Which of 13 crystals that contain tellurium has an effective electron mass of 0.391 mₑ, to within 0.020 mₑ? To answer this, the effective electron mass is calculated candidate by candidate with LDA, using GPAW 26.7.0 with local orbitals. The geometries entering the calculations had been obtained earlier by relaxation with r2SCAN+D3(BJ).

The following table lists the band gap of each candidate, as known from earlier calculations.

```
candidate	band gap (eV)
TeI4 (I4_1/amd)	1.315
Bi4Sb4Te5SeS6 (Pm)	0.504
Bi2Sb2TeSe2S3 (Pm)	0.306
TeCl2 (rutile)	0.603
Ga4TeSe3 (P3m1)	0.411
Ga4TeSe3 (P2/m)	0.523
Sc4Bi2Te8Se (Cm)	0.637
WMoTe2S2 (Cm)	0.838
Ga3SbTe4Se2 (Pm)	0.352
TeH2O4 (P2_12_12_1)	1.593
TeBr2 (rutile)	0.541
Bi6Te7Se2 (C2/m)	0.423
Sc3SbTe4Se2 (Pm)	0.520
```

Among crystals that contain tellurium, a larger band gap has in earlier results mostly gone together with a larger effective electron mass. The search uses this to decide which candidate to try.

As the first candidate we take Ga4TeSe3 (P2/m). Its effective electron mass comes out at 0.104 mₑ.

This is too low, so the next candidate should have a larger band gap. We choose WMoTe2S2, whose band gap is 0.838 eV, and obtain 0.553 mₑ.

From the last two results on a straight line, the target lies at about 0.724 eV in band gap. The run on Sc4Bi2Te8Se (0.637 eV) gives 0.550 mₑ.

Since the result lies above the target, we turn to a crystal with a smaller band gap, namely TeBr2 at 0.541 eV. It gives 0.382 mₑ.

That agrees with the target of 0.391 mₑ closely enough, so this is the crystal in question, and the search stops.